At what biaxial strain in the (0001) plane is the maximum zone-centre phonon frequency without LO shift of AlN (wurtzite) equal to 722.7 cm⁻¹, within 2.0 cm⁻¹? PBEsol calculations in GPAW 26.7.0 give the answer. The search is limited to -2, -1, 0, +1 and +2 %, as runs at other settings are not possible.

Starting at 0 % gives 713.7 cm⁻¹. That is too low, and one run does not show which way to go. A second run at +2 % gives 699.1 cm⁻¹. A straight line through the last two runs reaches the target at about -1.2 %. The nearest available setting is -1 %, which gives 722.2 cm⁻¹. Close enough to the target. Search finished after three runs.